**Screening sheets that contain selenium for a target ionisation energy**

The question is which of 8 sheets that contain selenium reaches an ionisation energy of 9.601 eV, within 0.030 eV. Candidates are calculated one after another using r2SCAN+D4 in VASP. Before these runs, all structures were relaxed using r2SCAN+D3(BJ). Known band gap of the candidates, taken from earlier calculations:

```
candidate          form  band gap (eV)
Sb4Te3Se3      2 layers           0.54
BiSbTeSe2      2 layers           0.92
TeSeO6     single layer           3.22
Bi2TeSe2       3 layers           1.05
In4Se3S        2 layers           1.61
Sb2Se3         2 layers           0.49
BiSbTe2Se  single layer           0.95
GaSe       single layer           2.57
```

Guide for the choice: in earlier results for sheets that contain selenium, band gap and ionisation energy mostly rise together, a larger band gap with a higher ionisation energy.

1. First candidate: BiSbTeSe2, with an ionisation energy of 5.624 eV.
2. Since the value is too low, TeSeO6 is tried next for its larger band gap of 3.22 eV. It gives 9.597 eV.

That matches the target of 9.601 eV within the tolerance. Search done after two runs.